At which biaxial strain in the (10-10) plane does the minimum direct gap of InAlN2 (P3m1) reach 1.02 eV, within 0.01 eV? To answer this I ran calculations with PBEsol in Quantum ESPRESSO. Only the settings -3.6, -2.4, -1.2 and 0 % can be run, and no values in between.

The starting point was 0 %, where the result was 0.95 eV.

-1.2 % was tried next, because the first run, made at the end of the range of settings, gave a value that was too low and left candidates on one side only. It gave 1.00 eV.

That moved in the right direction but fell short, so the next run was further on, at -3.6 %, giving 1.04 eV.

A linear estimate based on the last two runs gives about -2.4 %, so I took the nearest available setting, -2.4 %. It gave 1.02 eV.

As this is within the tolerance, no further runs were needed. The search took four runs in total.